Out of 14 crystals that contain indium, which one has a band gap of 1.24 eV (within 0.10 eV)? To find out, we calculated the band gap for the candidates one after the other, using rev-vdW-DF2 in VASP. We did not relax the structures in this step. They had already been relaxed with PBEsol.

For every candidate the mean atomic mass is already known, and we list it here.

| candidate | mean atomic mass (u) |
|---|---|
| Sc4AlGa2InN8 (P2/m) | 35.82 |
| ScInN2 (R3m) | 46.95 |
| InAlN2 (R3m) | 42.45 |
| HfInC2 (P2/m) | 79.33 |
| Sc4Al3InN8 (P2/m) | 30.48 |
| AlInO3 (R3c) | 37.96 |
| GaIn5N6 (Cm) | 60.66 |
| Ga2In2SbAs3 (R3m) | 89.45 |
| InAgSn2 (P-3m1) | 115.03 |
| InAuSn2 (P-3m1) | 137.30 |
| InTlTe2 (I4/mcm) | 143.60 |
| Sc2GaInO6 (P-3m1) | 37.04 |
| ScInO3 (P6_3/mmc) | 41.55 |
| Ca4InAuN2 (Amm2) | 62.51 |

Earlier results for crystals that contain indium show that those with a higher mean atomic mass mostly have a smaller band gap. We used this to guide which candidate to try. The first candidate is Sc2GaInO6, and its band gap comes out as 2.21 eV. This is too high, so next we tried a crystal with a higher mean atomic mass: HfInC2, whose mean atomic mass is 79.33 u. It gives 0.00 eV. Drawing a straight line through the two latest results, we expect the target near a mean atomic mass of 55.60 u. The closest remaining candidate is GaIn5N6 at 60.66 u, which gives 0.00 eV. This is lower than we want, so we went to AlInO3, whose mean atomic mass of 37.96 u is lower. We get 2.51 eV. From a straight line through the last two results, the target lies at a mean atomic mass of about 49.45 u. The nearest candidate left is ScInN2, with 46.95 u, giving 1.30 eV. So this is the crystal we were looking for.